### Biaxial strain in the (10-10) plane required for a target minimum direct gap in Mg2SiSnO6 (R3)

The question here is at which biaxial strain in the (10-10) plane the minimum direct gap of Mg2SiSnO6 (R3) reaches 3.232 eV, within 0.010 eV. Calculations with vdW-DF-C09 in SIESTA are used to answer it. The crystal structures had been relaxed with PBE before these calculations were run. Calculations can be run only at the following settings: 0, +0.75, +1.5 and +2.25 %.

At 0 %, the first calculation gives 3.369 eV. The starting setting sat at the edge of what is available, and the value it produced is too high. That leaves only settings on one side. Running +1.5 % next gives 3.235 eV. The value falls within the tolerance of the target, which completes the search in two runs.